The task: find the biaxial strain in the (0001) plane that gives TaMoS4 (P-6m2) a mean nearest-neighbour distance of 2.4092 Å, within 0.0010 Å. We calculate with PBE+D3(BJ) in VASP. Our data set gives results at -3.6, -2.4, -1.2 and 0 % only.

The search starts at 0 %, with a result of 2.4328 Å. Our current result is too high. Because stretching a crystal usually moves its atoms apart, we choose -2.4 % next. That run gives 2.4163 Å.

Fit a straight line to the last two points. It predicts the target at about -3.4 %. At -3.6 %, the nearest setting, we obtain 2.4090 Å. This meets the target of 2.4092 Å. The search ends.